## Locating a crystal with a set mean nearest-neighbour distance among crystals that contain germanium

Of 8 crystals that contain germanium, which reaches a mean nearest-neighbour distance of 2.05 Å, within 0.02 Å? Calculations with PBEsol in GPAW answer this, one candidate at a time. Known mean atomic mass of the candidates:

```
candidate,structure,mean atomic mass (u)
Ge2Pb5C3,P3m1,121.73
Ge3Sn3Te3SeS2,Cm,91.66
Si2GeP4,P2_1/m,36.10
SrZnCuGe2,I-4m2,72.36
Ti3GeO8,P3m1,28.69
BeGeSb2,P3m1,81.29
Si7Ge8Sn,P-4m2,56.02
Si2Ge3Pb2C,Amm2,87.56
```

Among crystals that contain germanium, those with a higher mean atomic mass have mostly had a larger mean nearest-neighbour distance in earlier results, and the search uses this.

The search starts with Si7Ge8Sn, which gives 2.42 Å. Too high. Next is a crystal with a lower mean atomic mass: Ti3GeO8, at 28.69 u. It gives 1.78 Å. The last two results, joined by a straight line, suggest a mean atomic mass of about 40.22 u. The nearest candidate still available is Si2GeP4 at 36.10 u. It gives 2.26 Å. No crystal met the search. The wanted mean atomic mass, inferred from the results and the rule guiding the search, lies between 28.69 u and 36.10 u. No remaining candidate has a value in that range. The result nearest to it was Si2GeP4's, 2.26 Å.